# Screening of crystals of space group Fm-3m for a chosen transverse speed of sound

This search looks through 12 crystals of space group Fm-3m for a transverse speed of sound of 3.98 km/s, within 0.06 km/s. I ran r2SCAN calculations in VASP for one candidate after another. I start from the mean nearest-neighbour distance of the candidates, which earlier calculations have already determined. The values are listed below.

```
candidate	mean nearest-neighbour distance (Å)
Ba2TiSnO6	2.17
Ba2AlOsO6	2.13
CaGe2PbO6	2.06
Sr2FeRuO6	2.12
Cs2MnF6	2.12
Ba2InOsO6	2.18
Ba2GaOsO6	2.16
Sr2YFeO6	2.08
Ca6SiSnN2	2.62
Ba2AlOsS6	2.57
SrGe2PbO6	2.07
MnNi6Sn	2.57
```

To choose among the candidates, I rely on earlier results for crystals of space group Fm-3m, which show that those with a larger mean nearest-neighbour distance mostly have a lower transverse speed of sound. I began with Ba2AlOsO6, whose transverse speed of sound I calculated as 3.60 km/s. To bring the value up, I picked CaGe2PbO6, with a smaller mean nearest-neighbour distance (2.06 Å), and got 4.16 km/s. From a straight line through the last two results, the target lies at a mean nearest-neighbour distance of about 2.08 Å. The run for Sr2YFeO6, the nearest remaining candidate at 2.08 Å, gave 3.66 km/s. The result is below the target. Next came SrGe2PbO6, with a smaller mean nearest-neighbour distance of 2.07 Å, which gave 4.01 km/s. With this result inside the tolerance, I have found the crystal, after four runs.